### Tuning the transverse strain of Al6Sb5As (Pm) through the strain along [100] under uniaxial stress

This section asks which strain along [100] under uniaxial stress gives Al6Sb5As (Pm) a transverse strain of 0.42 %, within 0.08 %. Each run is a PBEsol calculation in VASP. Runs can be carried out at -3, -1.5, +1.5 and +3 % but not in between or beyond these settings.

A first calculation at +3 % yields -0.76 %. So far the value is too low. Since a crystal that is stretched in one direction usually shrinks across it, the next run moves to the side that this points to, with +1.5 %, and gives -0.39 %.

A linear estimate through the two most recent results points to about -1.8 %. At -1.5 %, the nearest setting available, we get 0.39 %. This is close enough to the target of 0.42 %, within the tolerance, and the search ends after three runs.